The band gap of crystals of space group P1 that contain sulfur and the search for a target value

Among 10 crystals of space group P1 that contain sulfur, we search for one with a band gap of 0.4 eV within 0.1 eV, calculating each candidate separately with PBEsol in GPAW.

The table below lists the mean nearest-neighbour distance of every candidate, taken from earlier calculations.

```
candidate      mean nearest-neighbour distance (Å)
Ge5Te2Se2S                                    2.63
SiSn3Se4S4                                    2.34
Ga4Te3Se2S                                    2.45
GePbSeS3                                      2.30
Ge6TeSe2S3                                    2.56
Li4Mg2Sn2SeS7                                 2.42
Rb4B4Se5S7                                    2.25
Ge6Te5S                                       2.71
Ga2In6Te6SeS                                  2.88
GaIn3Te3S                                     2.85
```

The choice was guided by earlier results for crystals of space group P1 that contain sulfur, among which those with a larger mean nearest-neighbour distance mostly have a smaller band gap.

For the first candidate, Ga2In6Te6SeS, the result is 0.0 eV.

The result is below the target, so we choose a crystal with a smaller mean nearest-neighbour distance, namely Ge6Te5S (2.71 Å). It gives 0.4 eV.

The search stopped here, since this crystal gives the required value within the tolerance.